## Finding the pressure at which CaF2 (fluorite) reaches a target elastic constant C11

The task is to find the pressure at which CaF2 (fluorite) has an elastic constant C11 of 217 GPa, to within 8 GPa. Calculations with PBE, performed in VASP, provide the answer. The setup permits calculations at 0, 4, 8 and 16 GPa, and no other values can be chosen.

Starting at 4 GPa, the value comes out as 175 GPa.

This is too low. Since a single run does not show in which direction to proceed, a second run is made at 16 GPa. It gives 233 GPa.

Between 4 GPa and 16 GPa the value passes the target. The setting 8 GPa in this interval is tried next and yields 195 GPa.

Since 8 GPa and 16 GPa are neighbouring settings whose results bracket the target of 217 GPa, and neither result is within the tolerance, no available setting satisfies the condition. The nearest result is 233 GPa, obtained with 16 GPa. By linear interpolation the target corresponds to about 12.6 GPa.